### Search over pressure for a given minimum direct gap of La2GeI2 (R-3m)

The question is which pressure brings the minimum direct gap of La2GeI2 (R-3m) to 0.30 eV, with a tolerance of 0.02 eV. It is answered with r2SCAN+rVV10 calculations in VASP 6.6.1. All structures had previously been relaxed with rev-vdW-DF2. Only the following settings can be computed: 0, 2, 4 and 6 GPa.

At 0 GPa, the first calculation gives 0.58 eV. The first run used the setting at one end of the range. Its value was too high. Only settings on one side are left, so 4 GPa is next. It gives 0.36 eV. Fitting a straight line to the last two results puts the target near 5.1 GPa. The run is made at 6 GPa, the nearest available setting, giving 0.26 eV. The search ends without a setting inside the tolerance. Of the two neighbours 4 GPa and 6 GPa, which bracket 0.30 eV, the closer result comes from 6 GPa, with 0.26 eV. Interpolating linearly between them gives about 5.2 GPa.